Among 12 crystals that contain selenium, the aim was to find one whose minimum direct gap is 1.03 eV, give or take 0.04 eV. Each candidate was calculated in turn with PBE+D3(BJ), using VASP 6.6.1. The table below gives the volume per atom for each candidate, taken from earlier calculations.

| candidate | volume per atom (Å³) |
|---|---|
| InBi2SbTe3Se3 (Cm) | 29.90 |
| Ga4TeSe3 (P2/m) | 25.92 |
| WTeSe (P-3m1) | 21.98 |
| HfSn2Se5S (Cm) | 25.03 |
| Y3InSe3S3 (R3m) | 25.51 |
| Mo4TeSeS6 (P3m1) | 18.30 |
| Hf5Se4S6 (Cm) | 22.73 |
| W3MoSe5S3 (Cm) | 18.91 |
| Bi3SbTe5Se (Cm) | 32.21 |
| W3MoSe3S5 (Cm) | 18.30 |
| HfSnSe4 (C2/m) | 25.13 |
| WMoTeSe3 (P2/m) | 20.94 |

For crystals that contain selenium, previous results suggest that where the volume per atom is larger, the minimum direct gap is mostly smaller. I let that guide the search. First up was InBi2SbTe3Se3, at 0.36 eV. That is too low, so the next candidate had a smaller volume per atom: Hf5Se4S6, at 22.73 Å³. It gave 0.64 eV. The value falls short, which calls for a smaller volume per atom. W3MoSe5S3, with 18.91 Å³, gave 1.26 eV. A linear estimate from the last two points suggests a volume per atom of roughly 20.33 Å³. The closest remaining candidate is WMoTeSe3 at 20.94 Å³, which gave 1.00 eV. This crystal fits the target, so no further candidates needed checking.